We searched for the share of N replaced by As that gave InAlN2 (P3m1) a density of 4.560 g/cm³, within 0.040 g/cm³. The calculations used PET-OMat-S in UPET. Runs were possible only at 0, 12.5, 75 and 100 %.

At 12.5 %, the first run gave 5.262 g/cm³. The value lay above the target. One run could not tell us which way to move. At 0 %, we got 5.319 g/cm³. The result moved away from the target. A run at 75 %, on the other side, gave 4.749 g/cm³. Fitting a straight line to the last two points gave about 100 %. At 100 %, the nearest available setting, the value was 4.577 g/cm³. This lay within the tolerance of the target, so we stopped.